### Search over biaxial strain in its plane for a target mean nearest-neighbour distance of InSe (single layer)

This search looks for the biaxial strain in its plane at which InSe (single layer) reaches a mean nearest-neighbour distance of 2.6316 Å, within 0.0010 Å. I ran the calculations with LDA in GPAW. In this setup, runs are possible only at 0, +1, +2 and +3 %.

The first run, at 0 %, gave 2.6171 Å. The value so far is too low. Since stretching a crystal usually moves its atoms apart, I moved to +2 %, which gave 2.6319 Å. The result lies within the tolerance of the target, so no further runs are needed.